**Setting the density of FeNi (R-3m) by biaxial strain in the (0001) plane**

Calculations with EAM in LAMMPS are used to locate the biaxial strain in the (0001) plane at which the density of FeNi (R-3m) equals 8.89 g/cm³ to within 0.01 g/cm³. Runs are available only at 0, +0.5, +1 and +1.5 %.

The first run, at +1 %, gives 8.83 g/cm³. The last result is too low. Given that stretching a crystal usually lowers its density, the search continues with 0 %. The result there is 8.96 g/cm³. A linear estimate from the last two runs puts the target near +0.54 %. The closest setting available is +0.5 %, and it yields 8.89 g/cm³. This meets the target of 8.89 g/cm³ within the allowed deviation. No further runs are needed.